The question was which of these 9 indium-doped crystals has a substitution energy of 0.770 eV, give or take 0.100 eV. I ran the candidates one by one with SevenNet-l3i5 in SevenNet 0.13.0.

These are the changes in volume per atom from earlier calculations, one per candidate.

| candidate | crystal structure | defect | change in volume (%) |
|---|---|---|---|
| Nb3Ga | Pm-3n | In-doped, cell of 32 atoms | 0.963 |
| CeMgPd | P-62m | In-doped, cell of 27 atoms | 2.152 |
| SiGe3 | C2/m | In-doped, +1% biaxial strain in the (11-20) plane, cell of 32 atoms | 1.295 |
| Cu2HgSiTe4 | I-42m | In-doped, cell of 40 atoms | 1.642 |
| NbSiC2 | P3m1 | In-doped, cell of 36 atoms | 1.055 |
| AlN | rock salt | In-doped, cell of 54 atoms | 2.360 |
| GaTe | rock salt | In-doped, cell of 54 atoms | 0.733 |
| RuSi | CsCl type | In-doped, cell of 32 atoms | 2.095 |
| V2AlC | P6_3/mmc | In-doped, cell of 32 atoms | 1.474 |

The choice follows a trend seen for indium-doped crystals: where the change in volume per atom is larger, the substitution energy is mostly higher too.

In-doped SiGe3 came first, with a result of 0.596 eV. That falls short. A crystal with a larger change in volume per atom should help, so I ran In-doped V2AlC, whose change in volume per atom is 1.474 %. It gave 0.705 eV. In-doped V2AlC hits the target at 0.705 eV, after two runs.